To find out which strain along [001] under uniaxial stress brought the mean nearest-neighbour distance of GaInSbN (Pmc2_1) to 2.196 Å (within 0.001 Å), I did a series of calculations in UPET with PET-OMAD-S. The set of settings open to calculation was -2, -1, 0, +1 and +2 %, and nothing else.

The starting point was 0 %, and the run there gave 2.200 Å. Since stretching a crystal usually moves its atoms apart and the current value was too high, the next run went to −1 %. That run gave 2.196 Å. That matched the target of 2.196 Å within the tolerance, so I stopped.